Locating a target formation energy among crystals of space group Pmm2

Suppose we need a crystal with a formation energy of -2.356 eV/atom, within 0.090 eV/atom, from a set of 14 crystals of space group Pmm2. Calculations with PBEsol in VASP are done for one candidate after another.

The mean atomic mass of each candidate is already known and is listed below.

```
candidate    mean atomic mass (u)
SrHgAsBr                      111
TiPbSeO2                       73
Fe2Ni3PdPt2                    98
Ag5Bi3Sb4                     138
AlIn5As2P4                     73
Ni6PdPt                        82
CrFePdPt                      102
NiAu2Pd3Sn2                   126
AlGa3BiSb3                    101
NbV2WSi4                       61
Na2Mg2SiSe                     34
Ta2NbPO10                      46
CuAuPdSn                      121
TaAlPb2O6                      72
```

The choice is guided by a trend seen in earlier results for crystals of space group Pmm2: a higher mean atomic mass mostly comes with a higher formation energy.

1. For TiPbSeO2, the first candidate, the result is -1.722 eV/atom.
2. Being above the target, this points to a lower mean atomic mass, so we try Ta2NbPO10 at 46 u. It yields -2.436 eV/atom.

This is the crystal that was sought, so the search ends here.